The task is to identify which of 11 crystals that contain mercury has an effective hole mass of 0.355 mₑ within 0.007 mₑ. Candidates are calculated one after another with r2SCAN, using VASP 6.6.1.

The following table lists the band gap of the candidates as determined in earlier calculations.

| candidate | structure | band gap (eV) |
|---|---|---|
| Mg4Hg2Te4SeS | C2 | 1.367 |
| Mg2Hg2Te3S | Pmm2 | 0.765 |
| MgBeHg2Te4 | P3m1 | 0.573 |
| Be4HgTe5 | I-4 | 2.092 |
| MgCdHg2Se4 | Pmm2 | 0.575 |
| Zn2Cd3HgS6 | Cm | 1.353 |
| Zn3CdHg2S6 | P1 | 1.338 |
| ZnCd2HgSe4 | P3m1 | 0.538 |
| Cd4HgTe2Se3 | Cm | 0.552 |
| Zn2HgSe2S | Imm2 | 0.848 |
| Mg2ZnCd2HgTe6 | C2 | 1.355 |

Among crystals that contain mercury, earlier results indicate that the effective hole mass is mostly larger where the band gap is larger. This trend was used in selecting candidates.

The search is started with ZnCd2HgSe4, which gives 0.180 mₑ. As the value falls short of the target, a candidate with a larger band gap is chosen, namely Mg4Hg2Te4SeS (1.367 eV), which yields 0.357 mₑ. This is within the tolerance of the target, 0.355 mₑ, and this crystal is therefore identified as the one sought. The search ended after two runs.